On the strain along [110] under uniaxial stress required for a given uniaxial stress in AlNi (CsCl type)

This page records a search for the strain along [110] under uniaxial stress that brings the uniaxial stress of AlNi (CsCl type) to 5.561 GPa (tolerance 0.500 GPa), using revTPSS as implemented in VASP. Runs can be carried out at -2, -1, +1 and +2 % and at no other settings.

At -1 %, the initial calculation yields -2.706 GPa. So far the value is too low. It is known that more stretching needs more tensile stress. The search therefore continues with +1 %, and the result is 2.669 GPa. A straight line through the last two runs reaches the target at about +2.1 %. The nearest available setting, +2 %, gives 5.229 GPa. This value meets the target within the tolerance, and the search is therefore complete.

The table below lists each run described above, in the sequence in which it was performed.

```
strain (%)  uniaxial stress (GPa)
-1                         -2.706
1                           2.669
2                           5.229
```